Crystals that contain lanthanum with a desired volume per atom

Using MACE with MACE-MPA-0, we screen 12 crystals that contain lanthanum one by one for a volume per atom of 11.91 Å³ within 0.50 Å³.

For guidance, the mean atomic mass of each candidate is listed:

| candidate | structure | mean atomic mass (u) |
|---|---|---|
| LaCuO3 | R-3c | 50.09 |
| LaSmPt2Rh2 | Imm2 | 147.54 |
| LaLuB8 | Pmc2_1 | 40.04 |
| RbSrLaWO6 | F-43m | 59.18 |
| Sr2LaBiO6 | P4/mmm | 61.91 |
| LaZrAlPbO6 | F-43m | 56.03 |
| KLaTiBiO6 | F-43m | 53.08 |
| LaInRh2Bi | I4mm | 133.71 |
| LaGa2BiO6 | R32 | 58.33 |
| LaInN2 | P4/mmm | 70.44 |
| LaTaCd2N4 | I-4m2 | 75.09 |
| Cs2La2Sb2O | Imm2 | 114.74 |

The choice is guided by earlier results for crystals that contain lanthanum: those with a higher mean atomic mass mostly have a larger volume per atom.

The first candidate, Sr2LaBiO6, gives 17.45 Å³.

The value is too high. LaLuB8, with a lower mean atomic mass (40.04 u), gives 10.47 Å³.

The linear estimate is a mean atomic mass of about 44.55 u. LaCuO3, whose mean atomic mass is 50.09 u, comes nearest and gives 11.84 Å³.

This crystal fulfils the requirement, and the search is complete after three runs.